## Identification of a crystal with a prescribed volume per atom among crystals that contain palladium

Calculations with PBEsol in SIESTA 5.4.2 are used to find, among 13 crystals that contain palladium, a crystal whose volume per atom equals 20.9 Å³ to within 0.4 Å³. Only one candidate is calculated at a time. Known values of the mean atomic mass are collected for every candidate in the table below.

| candidate | structure | mean atomic mass (u) |
|---|---|---|
| In7Au4Pd | P-43m | 141.50 |
| Pd2Ge | P6_3/mmc | 95.16 |
| Ni2Pd2Te2SeS | P3m1 | 87.06 |
| CoPdO2 | R-3m | 49.34 |
| Pd3Pt | I4/mmm | 128.59 |
| Cu7Pd | Fm-3m | 68.91 |
| Ni3Pd3Si2Ge | P-6 | 69.35 |
| FeCo2Pd | P2/m | 70.03 |
| PdAsP | Cc | 70.77 |
| Ag2AuPd | Pmm2 | 129.78 |
| NiPdGe2 | Pmn2_1 | 77.59 |
| LiPd | CsCl type | 56.68 |
| NiPdPt2Si4 | Pm | 83.45 |

Candidates were chosen with reference to earlier results for crystals that contain palladium, which show that a higher mean atomic mass mostly goes with a larger volume per atom.

The search is started with Cu7Pd, which gives 11.7 Å³.

With the result below the target, In7Au4Pd is selected next for its higher mean atomic mass of 141.50 u. This yields 22.9 Å³.

Assuming a linear relation between the last two points, the target corresponds to a mean atomic mass of roughly 128.54 u. Among the candidates left, Pd3Pt is closest at 128.59 u, and it yields 14.5 Å³.

A straight line through the last two results places the target at a mean atomic mass of about 138.43 u. Of the remaining candidates, Ag2AuPd (129.78 u) comes closest and gives 16.3 Å³.

The search was concluded without a match. The mean atomic mass required to reach 20.9 Å³ was estimated from the preceding results and the guiding rule to lie between 129.78 u and 141.50 u, but none of the untried candidates has a value in that range. The nearest value, 22.9 Å³, was found for In7Au4Pd.